### Screening crystals of two elements for a target minimum direct gap

Target: a minimum direct gap of 4.27 eV, within 0.30 eV, among 15 crystals of two elements. Calculations run one candidate at a time, with PBE in Quantum ESPRESSO. Geometries come from an earlier relaxation with PBEsol. Known mean atomic mass of each candidate:

| candidate | structure | mean atomic mass (u) |
|---|---|---|
| SnO2 | P6_222 | 50.24 |
| PtAs2 | Pa-3 | 114.97 |
| SiO2 | P6_222 | 20.03 |
| CaTe | P6_3/mmc | 83.84 |
| WO3 | P4/nmm | 57.96 |
| ZnF2 | rutile | 34.46 |
| SiO2 | P2_1 | 20.03 |
| GeO2 | P6_222 | 34.88 |
| LuF3 | P-3c1 | 57.99 |
| TiO2 | P3_221 | 26.62 |
| SiGe7 | P-43m | 67.06 |
| Ta2O5 | Pmm2 | 63.13 |
| In2Se3 | P6_1 | 93.31 |
| BeF2 | fluorite | 15.67 |
| CdS | P6_3mc | 72.23 |

Guide for the choice: in earlier results for crystals of two elements, mean atomic mass and minimum direct gap mostly move in opposite directions, a higher mean atomic mass with a smaller minimum direct gap.

LuF3 is calculated first and gives 8.24 eV.

Since the value is too high, PtAs2 is tried next for its higher mean atomic mass of 114.97 u. It gives 1.02 eV.

Following a straight line through the last two results, a mean atomic mass of about 89.32 u should fit. In2Se3, with 93.31 u, is the nearest remaining and gives 1.08 eV.

Since the value is too low, Ta2O5 is tried next for its lower mean atomic mass of 63.13 u. It gives 2.76 eV.

Target 4.27 eV not reached. The rule behind the search and the results to date point to a mean atomic mass between 57.99 u and 63.13 u. No untried candidate lies there. The closest result came from Ta2O5, with 2.76 eV.